At which strain along [111] under uniaxial stress does the band gap of SiC (zinc blende) reach 1.10 eV, within 0.01 eV? PBEsol calculations in FLEUR are used to find out. Runs are available only at 0, +1.5, +3 and +4.5 %.

A first calculation at 0 % yields 1.24 eV. The first result, obtained at the outermost setting, exceeds the target. All remaining settings therefore lie in one direction, and the next run, with +1.5 %, gives 1.19 eV.

From the last two runs, a straight line places the target at roughly +4.2 %, so the nearest available setting, +4.5 %, is run next and gives 1.08 eV. With the target bracketed by +1.5 % and +4.5 %, the setting +3 % between them comes next. It yields 1.14 eV. No setting meets the target. The neighbours +3 % and +4.5 % bracket 1.10 eV without either falling within the tolerance. +4.5 % comes closest, at 1.08 eV, and linear interpolation places the target near +4.0 %.